# Using the biaxial strain in the (001) plane to bring the maximum zone-centre phonon frequency without LO shift of NaMgF3 (Pnma) to a chosen value

We used the unnamed code with r2SCAN to work out which biaxial strain in the (001) plane gave NaMgF3 (Pnma) a maximum zone-centre phonon frequency without LO shift of 483.67 cm⁻¹, allowing 0.80 cm⁻¹ either way. Only the settings 0, +0.75, +1.5 and +2.25 % are admissible for the calculations.

The first run, at +1.5 %, gave 488.83 cm⁻¹. Since the result was too high and one run said nothing about the direction, the next run went at 0 %. It came out at 500.19 cm⁻¹. Going by a straight line through the two latest results, the target sat at roughly +2.18 %. The closest setting on offer was +2.25 %, which came out at 483.55 cm⁻¹. That fell inside the tolerance, and we were done after three runs.